**Finding a crystal with a wanted band gap among crystals of space group Pm**

There are 10 crystals of space group Pm to choose from, and the one wanted has a band gap of 1.983 eV, to within 0.080 eV. Its band gap is found by calculations with LDA in SIESTA, done for one candidate after another. Before these calculations, the crystal structures were relaxed with PBEsol, which is another method. Each candidate's mean atomic mass is known in advance and appears in the table below.

| candidate | mean atomic mass (u) |
|---|---|
| NiPd2IrSi4 | 72.01 |
| MnFe4Co | 56.21 |
| Al3Ga3In2N8 | 39.49 |
| ZrHfSiGe | 92.61 |
| GaIn3N4 | 58.78 |
| Al5GaP6 | 32.54 |
| ScRh6Te2C2 | 85.60 |
| Si2GeN4 | 26.40 |
| ZrSi2N4 | 29.06 |
| Ta2Nb2Si3Ge | 88.07 |

Earlier results for crystals of space group Pm show that those with a higher mean atomic mass mostly have a lower value of the band gap. This was used to guide the choice of candidates.

The search starts with Al5GaP6, which gives 1.430 eV. Since the result is below the target, a crystal with a lower mean atomic mass is chosen next. This is Si2GeN4, whose mean atomic mass is 26.40 u, and it gives 3.766 eV. A straight line through the two latest results points to a mean atomic mass near 31.09 u. The remaining candidate closest to this is ZrSi2N4 (29.06 u). The calculation yields 2.031 eV. This is within the tolerance of the target, so this crystal is the one that was looked for.